Target: an elastic constant C33 of 188.2 GPa, within 10.0 GPa. Candidates: 12 crystals that contain silicon. Method: PET-MAD-S 1.6 in UPET 0.3.1, one calculation per candidate.

Earlier calculations already give the volume per atom of each candidate:

| candidate | structure | volume per atom (Å³) |
|---|---|---|
| LaZn3Si2 | P6/mmm | 18.1 |
| Hf5SiN8 | R-3m | 12.3 |
| Si3Pb3N8 | R-3m | 11.7 |
| Si6GeC3 | R3m | 13.9 |
| V3W2MoSi3 | I4mm | 13.9 |
| SrCdSi | P-6m2 | 26.8 |
| SiO2 | P4_2/mnm | 7.8 |
| Si4GeSnC2 | P3m1 | 16.7 |
| MgSiAs2 | R-3m | 18.8 |
| ZnSiN2 | P3m1 | 10.4 |
| Si6GePb3 | R3m | 26.2 |
| Si5Sn | P3m1 | 22.4 |

For crystals that contain silicon, earlier data suggest the volume per atom and the elastic constant C33 mostly move in opposite directions: a larger volume per atom usually means a lower elastic constant C33. This steers the search.

1. The first candidate is ZnSiN2, with an elastic constant C33 of 407.6 GPa.
2. Too high, so the next pick has a larger volume per atom. That is LaZn3Si2, at 18.1 Å³, and it comes out at 146.1 GPa.
3. Joining the last two results with a straight line suggests a volume per atom near 16.9 Å³. Among those left, Si4GeSnC2 is nearest with 16.7 Å³. It comes out at 250.3 GPa.

The search ends without a match. Based on the results so far and the rule guiding the search, the wanted crystal should have a volume per atom between 16.7 Å³ and 18.1 Å³, but none of the untried candidates falls in that range. The closest result was LaZn3Si2's, at 146.1 GPa. This took three runs in total.